Here is the question. Which of these 15 crystals of space group P-4m2 has a transverse speed of sound of 2.52 km/s, within 0.08 km/s? We calculate the transverse speed of sound one candidate at a time, with PBEsol in VASP 6.6.1. The table below lists the mean nearest-neighbour distance for each candidate. These values come from earlier calculations.

```
candidate    mean nearest-neighbour distance (Å)
Na2MgZnAs2                                 2.752
AlIn5P6                                    2.503
In3AuSb2Te2                                2.775
Hg4Se3S                                    2.623
In4AsP3                                    2.561
Co2BrN                                     1.959
Ga3InAs4                                   2.481
GePbC2                                     2.074
Co2NCl                                     1.917
Ga3InP4                                    2.384
Mg2TeSe                                    2.642
CsKMgTe2                                   3.179
Ga3InSb4                                   2.677
In2SbP                                     2.642
Ga2AsP                                     2.388
```

We can lean on earlier results for crystals of space group P-4m2. In those, the transverse speed of sound is mostly lower where the mean nearest-neighbour distance is larger. So we pick candidates with that in mind.

1. The first candidate is Mg2TeSe. Its transverse speed of sound comes out at 1.91 km/s.
2. Below target. We go to Ga3InP4, with its smaller mean nearest-neighbour distance of 2.384 Å, and get 3.26 km/s.
3. Draw a straight line through the last two results. It puts the target at a mean nearest-neighbour distance of about 2.525 Å. Of the crystals left, AlIn5P6 comes nearest, at 2.503 Å. It gives 2.77 km/s.
4. The last two results define a straight line. That line reaches the target near a mean nearest-neighbour distance of 2.564 Å. So we take In4AsP3, at 2.561 Å, and get 2.49 km/s.

In4AsP3 meets the target. It gives 2.49 km/s. The search took four runs.